I searched for the biaxial strain in the (001) plane at which the calculated mean nearest-neighbour distance of NiPdGe2 (Pmn2_1) equals 2.4028 Å within 0.0010 Å. All runs used PBEsol in VASP 6.6.1. I could run the calculations only at the following settings: -4.5, -3, -1.5 and 0 %.

The first run, at 0 %, gave 2.4058 Å. The last result was too high, and because stretching a crystal usually moves its atoms apart, the following run used -1.5 %. It returned 2.4000 Å. This search found no suitable setting. For the neighbouring settings -1.5 % and 0 %, the results lie on either side of 2.4028 Å, each outside the tolerance. I take -1.5 %, at 2.4000 Å, as the closest, and linear interpolation suggests about -0.8 %.